To find the pressure at which ReW2MoS8 (P-6m2) attains a volume per atom of 17.695 Å³, within 0.030 Å³, we performed a series of rev-vdW-DF2 calculations with Quantum ESPRESSO. Since runs are possible only at 0, 0.5, 1, 1.5 and 2 GPa, the answer is restricted to these values.

The first calculation, at 0 GPa, gives 17.889 Å³.

It is known that pressure lowers the volume per atom. As the current result was too high, this pointed to 0.5 GPa as the next setting, and the run there gave 17.688 Å³. This value lies within the tolerance, so the search was complete after two runs.